AlGaIn2Sb4 (P3m1): adjusting the biaxial strain in the (0001) plane to obtain a set density

Using PBEsol in the unnamed code, we searched for the biaxial strain in the (0001) plane at which the density of AlGaIn2Sb4 (P3m1) came to 5.139 g/cm³, within 0.020 g/cm³. The only settings at which runs could be carried out were -2.4, -1.2, 0, +1.2 and +2.4 %.

The first setting tried was 0 %, and the result was 5.325 g/cm³.
At this point the value was too high. From physics, stretching a crystal usually lowers its density. Following this, +2.4 % was run next and gave 5.141 g/cm³.
This was within the tolerance of the target, so the search ended.